# Fermi velocity across crystals of space group P-4m2: locating a target value

Which of 9 crystals of space group P-4m2 reaches a Fermi velocity of 6.409 ×10⁵ m/s, to within 0.200 ×10⁵ m/s? Candidates are calculated in turn with LDA in SIESTA. Values of the volume per atom, known from earlier calculations, are given for each candidate in the table below.

\begin{tabular}{lr}
\hline
candidate & volume per atom (Å³) \\
\hline
CdCoO2 & 12.9 \\
MoSiC2 & 11.6 \\
Pb2NCl & 24.8 \\
Ni2NCl & 11.9 \\
Sn2NCl & 20.8 \\
Al2AsN & 15.3 \\
SiPb3 & 34.7 \\
AlSbAs2 & 27.3 \\
FeCoTe2 & 20.1 \\
\hline
\end{tabular}

Earlier results show a trend among crystals of space group P-4m2: the volume per atom and the Fermi velocity mostly rise together, so a larger volume per atom points to a higher Fermi velocity. The candidates are chosen accordingly.

MoSiC2 comes first and gives 3.959 ×10⁵ m/s. A value that is too low calls for a larger volume per atom, so Pb2NCl, whose volume per atom is 24.8 Å³, is calculated next, giving 3.425 ×10⁵ m/s. Contrary to the rule of thumb, Pb2NCl takes the value further from the target, which shows that the volume per atom alone does not decide it. The search goes on. The next candidate, SiPb3, has a larger volume per atom of 34.7 Å³, chosen because the last result was too low. Its result is 6.443 ×10⁵ m/s. This is the crystal that matches 6.409 ×10⁵ m/s, found after three runs.